For Si (diamond), find the thickness of a hydrogen-capped film with (001) faces that gives a band gap of 1.415 eV, to within 0.050 eV. You compute each setting with LDA in CP2K 2026.2. You can run the calculation only at 5.4, 8.2, 10.9 and 13.6 Å.

The search begins at 13.6 Å, which gives 0.958 eV. Since the first run sits at an end of the available range and falls short of the target, the search continues on the one side that is left. The next run uses 10.9 Å and gives 1.128 eV. The value moved toward the target but did not reach it. You continue to 5.4 Å and get 1.950 eV. You now know the target lies between 5.4 Å and 10.9 Å. A run at 8.2 Å gives 1.417 eV. With this result the search is complete.